**On the pressure required for a given density in InBPN (P3m1)**

At which pressure does the density of InBPN (P3m1) reach 5.47 g/cm³, within 0.02 g/cm³? This was determined by PBE+D3 calculations in CP2K 2026.2. Calculations are available only at 0, 4, 8 and 12 GPa.

Starting at 0 GPa, the calculation returns 5.07 g/cm³. The result up to this point is too low. Given that pressure raises the density, the setting 4 GPa is taken next, and it gives 5.22 g/cm³. A linear estimate from the last two results places the target near 10.7 GPa, so the next run is made at 12 GPa, yielding 5.48 g/cm³. This agrees with the target of 5.47 g/cm³ within the tolerance, and the search ends after three runs.